Searching among crystals of three elements for a target band gap

Here we search 10 crystals of three elements for a band gap of 2.341 eV within 0.200 eV. We run GLLB-SC calculations in GPAW, one candidate after the other. The structures used here had already been relaxed with another method, PBEsol. We do know one thing in advance: the mean atomic mass of each candidate, listed below.

```
candidate  structure  mean atomic mass (u)
CdSnF6           R-3                  43.1
ZrGeO4          C2/m                  38.0
Al3InSb4       P-43m                  85.4
CaCd2P2        P-3m1                  65.4
NaNbO3           R3m                  32.8
NaSbO3          Pnma                  38.5
Ta2Cd2O7       Fd-3m                  63.5
Cd2TeS         P-4m2                  96.1
AlCuO2      P6_3/mmc                  30.6
Cd3Se2S           Cm                  87.9
```

The search is guided by a trend seen in earlier results for crystals of three elements, where a higher mean atomic mass mostly goes with a smaller band gap.

The search starts at Cd2TeS, and the band gap we obtain is 1.316 eV.

To bring the result up, we pick a crystal with a lower mean atomic mass, namely Cd3Se2S at 87.9 u. The calculation gives 1.686 eV.

Drawing a straight line through the two latest results, we expect the target at a mean atomic mass of about 73.4 u. We take CaCd2P2, at 65.4 u, and obtain 1.918 eV.

Since we are below the target, we move to a lower mean atomic mass. The candidate is Ta2Cd2O7 (63.5 u), and it gives 4.146 eV.

After four runs, the search ends without a match. The results so far, together with the rule that guided the search, place the wanted crystal at a mean atomic mass between 63.5 u and 65.4 u, but none of the untried candidates falls in that range. The closest result was that of CaCd2P2, at 1.918 eV.